The question is which of 10 crystals of space group I-42d that contain nitrogen has a mean nearest-neighbour distance of 1.944 Å, within 0.010 Å. We calculate the mean nearest-neighbour distance one candidate at a time, with LDA in VASP. For every candidate we already have the mean atomic mass, and the table gives it.

| candidate | mean atomic mass (u) |
|---|---|
| Hf2GeN4 | 69 |
| CuBiN2 | 75 |
| MgSiN2 | 20 |
| InAlN2 | 42 |
| TiCdN2 | 47 |
| HfSi2N4 | 42 |
| CuPN2 | 31 |
| BePbN2 | 61 |
| CaSiN2 | 24 |
| BeSiN2 | 16 |

Among crystals of space group I-42d that contain nitrogen, a higher mean atomic mass has mostly gone with a larger mean nearest-neighbour distance in earlier results. We use this to decide which candidate to try. We start with TiCdN2, which gives 1.988 Å. Since the value is too high, we pick a candidate with a lower mean atomic mass. That is InAlN2, at 42 u, which yields 1.951 Å. The search is complete after two runs, since this crystal meets the requirement.